### Selecting from crystals that contain tin by band gap

Among 9 crystals that contain tin, one with a band gap of 3.358 eV, within 0.080 eV, is sought. Candidates are calculated one at a time with PBEsol in SIESTA.

The volume per atom of each candidate, known from earlier calculations, is listed below.

| candidate | volume per atom (Å³) |
|---|---|
| Li4Sn2SO5 (Cm) | 13.404 |
| ZnSn3O4 (P-1) | 17.380 |
| MgSnN2 (P3m1) | 14.409 |
| Si3Ge6Sn5 (R3m) | 26.695 |
| HfSn2N4 (P2_1/m) | 16.215 |
| HfPt2SnS8 (C2/m) | 20.863 |
| In2AuSn2 (I4mm) | 24.140 |
| Zr3SnO8 (I-42m) | 11.340 |
| La2Cu2SnPb (P-6m2) | 24.445 |

In crystals that contain tin, as earlier results show, the band gap mostly falls as the volume per atom rises, being smaller where the volume per atom is larger, and the choice follows this.

The search starts with Li4Sn2SO5, which gives 1.878 eV. The result is too low, which points to a smaller volume per atom. The next candidate is therefore Zr3SnO8, with a volume per atom of 11.340 Å³, and it gives 3.337 eV. This crystal matches the target, and the search ends here.